## A target ionisation energy among films with (0001) faces

Target: an ionisation energy of 5.27 eV, within 0.10 eV, among 11 films with (0001) faces. Candidates are computed one by one using PBE in CP2K. The geometries come from an earlier PBEsol relaxation. Below are the band gaps of the candidates, as found in earlier calculations.

\begin{tabular}{lrrr}
\hline
candidate & crystal structure & film & band gap (eV) \\
\hline
SiO2(0001) & P3\_221 & 5.5 Å & 3.7 \\
Na3Sb(0001) & P6\_3/mmc & 14.2 Å & 0.6 \\
Sn3N4(0001) & P6\_3/m & 3.4 Å & 1.2 \\
Si15P2N18(0001) & – & 7 Å, P at the surface & 1.5 \\
AlGaO3(0001) & R-3 & 17.7 Å & 3.8 \\
Mg2Pt3O8(0001) & R-3m & 14.5 Å & 1.4 \\
ScGa3O6(0001) & – & 9 Å, Sc at the surface & 2.6 \\
Ga2O3(0001) & R-3c & 13.4 Å & 2.8 \\
GaInO3(0001) & R-3 & 4.7 Å & 1.4 \\
Sr3GaN3(0001) & P6\_3/m & 8.1 Å & 0.7 \\
Si15As2N18(0001) & – & 7 Å, As at the surface & 1.3 \\
\hline
\end{tabular}

Following earlier results for films with (0001) faces, in which a larger band gap mostly came with a higher ionisation energy, the choice is made accordingly. The search begins with AlGaO3(0001), at 6.68 eV. Since the value is too high, we pick Ga2O3(0001) with its smaller band gap (2.8 eV) and obtain 6.98 eV. With Ga2O3(0001), the value went the wrong way, which shows that the band gap is not the only factor. We go on. Since the value is too high, we pick Si15P2N18(0001) with its smaller band gap (1.5 eV) and obtain 5.94 eV. A linear estimate from the last two results points to a band gap near 0.7 eV, so we take Sr3GaN3(0001) (0.7 eV), the nearest remaining, and get 3.39 eV. By a straight line through the last two results, the target lies at a band gap of about 1.3 eV. The closest remaining crystal, Si15As2N18(0001) (1.3 eV), gives 5.33 eV. This lies close enough to the target of 5.27 eV, which makes this crystal the answer.